Calculations with PBEsol in the unnamed code are used to find the biaxial strain in the (001) plane at which the in-plane stress of FeNiPt2 (P4/mmm) matches −5.76 GPa, with a tolerance of 0.50 GPa. Runs were possible at -1.5, -0.75, +0.75 and +1.5 % only, and the discussion below is confined to these settings.

As a starting point, the calculation at +0.75 % gives 2.35 GPa. At −0.75 %, the calculation gives −2.68 GPa. This setting was selected because the preceding value was too high and because more stretching needs more tensile stress.

A straight line through the last two results reaches the target at about −1.67 %. The nearest available setting is −1.5 %, which gives −5.58 GPa. The target is reached at −1.5 %, with a value of −5.58 GPa, after three runs.